Calculations with LDA, run in VASP 6.6.1, are used here to find which of 16 crystals that contain lead has an elastic constant C44 of 53 GPa, within a tolerance of 4 GPa, testing one candidate at a time.

Previous calculations have established the formation energy of every candidate. These values are collected in the following table.

| candidate | formation energy (eV/atom) |
|---|---|
| Ba2ZrPbO6 (P4/mmm) | -2.885 |
| SrTi2PbO6 (Fm-3m) | -3.138 |
| Pb2SeS (R-3m) | -0.570 |
| Mg2Pb (antifluorite) | -0.088 |
| PbTiO3 (cubic perovskite) | -2.674 |
| TiSnPb2O6 (P4/mmm) | -2.186 |
| Sr2ZrPbO6 (P4/mmm) | -2.826 |
| SrZr2PbO6 (Fm-3m) | -3.220 |
| Pb2SeS (P4/mmm) | -0.560 |
| TaAlPb2O6 (P4/mmm) | -2.584 |
| CsPbBr2Cl (P4/mmm) | -1.548 |
| GePb2C (P-4m2) | 1.064 |
| OsPb (P2_13) | 1.039 |
| CdPbTeSe (R3m) | -0.383 |
| SnPbBi2O6 (R3) | -1.577 |
| Pb3TeSeS (P3m1) | -0.490 |

The choice of candidates is guided by what earlier results show for crystals that contain lead: a higher formation energy usually comes with a lower elastic constant C44. For PbTiO3, tried first, the elastic constant C44 is 104 GPa. The last result lies above the target, which calls for a higher formation energy. The candidate Pb2SeS (R-3m), at -0.570 eV/atom, yields 55 GPa. That result lies within the tolerance, which makes this crystal the one being sought. The search ends after two runs.